For BaTiO3 (R3m), a band gap of 2.372 eV is wanted, within 0.010 eV. The biaxial strain in the (0001) plane that gives it is found from PBEsol calculations in Quantum ESPRESSO. Only the settings -1, 0, +1 and +2 % are available for runs.

First, -1 % is tried. It gives 2.245 eV. Too low a value was returned by the first run. That run had been made at an extreme setting. For this reason the remaining candidates all lie on one side, and 0 % is taken next. The result is 2.329 eV.

The last step went the right way, but not far enough. So +1 % is tried, further on. It gives 2.403 eV. Between 0 % and +1 %, no further settings are available. The target of 2.372 eV falls between their results, but neither is within the tolerance. The closer value, 2.403 eV, is given by +1 %. By a straight line between the two results, the target would be reached at about +0.6 %.